To find the thickness of a hydrogen-capped film with (110) faces at which the minimum direct gap of SiGe (zinc blende) is 1.8 eV, within 0.1 eV, I ran a series of calculations with rSCAN in GPAW. Runs are possible only at 3.9, 5.9, 7.8 and 9.8 Å, so that is the set of settings to choose from.

The first run, at 9.8 Å, gave 1.3 eV. Since the starting run sat at the extreme end of the range and its result was already too low, the search could only move the other way. I tried 5.9 Å next and got 1.8 eV. Since this lies within the tolerance, the search was complete after two runs.